## Finding the pressure that gives Si5Pb3C4 (P3m1) the wanted lattice parameter c

Calculations with Quantum ESPRESSO at the PBEsol level are employed to determine the pressure at which the lattice parameter c of Si5Pb3C4 (P3m1) equals 20.55 Å within 0.03 Å. In practice this question can only be addressed at 0, 4, 8 and 12 GPa, since these are the only settings at which runs are possible.

Starting at 0 GPa, one obtains 20.83 Å. The result so far was too high, and since pressure usually shortens the lattice parameters, the next run used 8 GPa, which gave 20.37 Å. Drawing a straight line through the last two points suggests roughly 4.9 GPa, so the run is made at the nearest setting, 4 GPa, which yields 20.57 Å. Since this meets the target of 20.55 Å within the tolerance, the search ended here, having required three runs in all.